The biaxial strain in the (0001) plane that gives AlGaSbAs (P3m1) a chosen volume per atom

At which biaxial strain in the (0001) plane does the volume per atom of AlGaSbAs (P3m1) reach 25.96 Å³? A deviation of 0.03 Å³ is allowed. The runs use PET-MAD-S 1.6 in UPET. The settings at which a calculation may be performed are restricted to -1.5, -1, -0.5 and 0 %.

Start at −1.5 %. The result is 25.54 Å³.

So far the result was too low. It is known that stretching a crystal usually gives it more volume. That pointed to −1 % as the next setting. The run gave 25.74 Å³.

A linear estimate puts the target near −0.45 %. The nearest setting available is −0.5 %. There the result is 25.95 Å³.

This result is within the tolerance. In total the search used three runs.